For Sn2Bi2O7 (Fd-3m), the biaxial strain in the (001) plane is changed until the volume per atom is 13.878 Å³, within 0.040 Å³. All runs are done with PBEsol in VASP 6.6.1. Only the values 0, +1.5, +3 and +4.5 % can be sampled in the calculations.

We start at 0 %. The result is 13.645 Å³.

The value is too low at this point. We moved to +1.5 %, since stretching a crystal usually gives it more volume. The new value is 13.882 Å³.

This meets the target of 13.878 Å³ within the tolerance. The search ends.